For MoSi2 (I4/mmm), which biaxial strain in the (110) plane gives a volume per atom of 13.616 Å³ within 0.020 Å³? Calculations with PBEsol in VASP 6.6.1 answer this. The calculations cover 0, +0.75, +1.5 and +2.25 %. No other settings are available.

At +2.25 %, the first calculation gives 13.782 Å³. The value so far is too high. Since stretching a crystal usually gives it more volume, the next setting is +0.75 %. It gives 13.450 Å³. A straight line through the last two runs reaches the target at about +1.50 %. The nearest available setting is +1.5 %. It gives 13.616 Å³. The target was 13.616 Å³. This result is within the tolerance, so the search stops.